### Finding the biaxial strain in the (001) plane that gives LaYAl2O6 (I-42m) a target density

Calculations with PBE in VASP 6.6.1 are used to find out at which biaxial strain in the (001) plane the density of LaYAl2O6 (I-42m) equals 5.721 g/cm³, to within 0.020 g/cm³. Calculations are possible at -3, -1.5, 0, +1.5 and +3 %. Settings in between these values are not covered.

The search starts at 0 %, where the result is 5.838 g/cm³. Because stretching a crystal usually lowers its density, and the value so far is too high, the workflow moves to +3 %. This run gives 5.618 g/cm³.

A straight line through the last two runs reaches the target at about +1.6 %. The nearest available setting is +1.5 %, which gives 5.728 g/cm³. That is close enough to the target of 5.721 g/cm³, and the search stops after three runs.